The task is to find the thickness of a film with (11-20) faces that gives MgZnSeS (P3m1) a minimum direct gap of 2.12 eV, to within 0.05 eV. The minimum direct gap is calculated with LDA in GPAW 26.7.0. Before these calculations, the structures were relaxed with PBE. Only the settings 4, 8.1, 12.1 and 16.1 Å can be computed.

Starting at 8.1 Å, we obtain 2.40 eV. The result lies above the target. A single run cannot reveal the trend, so the next run is at 12.1 Å. The value there is 2.13 eV. The result falls within the tolerance around the target. The search is complete after two runs.